We want the isotropic strain that brings the energy above the undeformed crystal of GaS (P6_3/mmc) to 92 meV/atom, to within 2 meV/atom. Calculations with PBEsol in the unnamed plane-wave code are used to find it. Only the settings -5.24, -5.1, -2.72 and -0.65 % can be used for runs.

The first run, at -0.65 %, gives 1 meV/atom. The current value is too low. Since the energy rises as the crystal is deformed further, the next setting has to lie on the side that corrects this, which is -2.72 %. It gives 22 meV/atom.

We moved in the right direction but are not there yet. Going further, to -5.1 %, gives 87 meV/atom. That step helped but did not reach the target. A run further on, at -5.24 %, gives 92 meV/atom. That is close enough to 92 meV/atom to fall within the tolerance, and the search stops after four runs.